The aim is to find the biaxial strain in the (001) plane at which AlAs (zinc blende) has a strain normal to the plane of -1.2 %, within 0.2 %. The runs were made with r2SCAN in VASP. Runs are possible at -1.5, -0.75, +0.75 and +1.5 %, and not at any setting in between.

The search starts at -0.75 %, with a result of 0.7 %. It is known that a crystal that is stretched in a plane usually gets thinner across it. As the value obtained so far is too high, the search moves to +1.5 %, and the result there is -1.5 %. Between -0.75 % and +1.5 % the value passes the target, so +0.75 % is tried next and gives -0.7 %. The target of -1.2 % falls between the results for +0.75 % and +1.5 %, which are adjacent settings, and neither result is close enough. Of the two, +1.5 % comes nearest with -1.5 %. Interpolating linearly, the target would be met at roughly +1.22 %.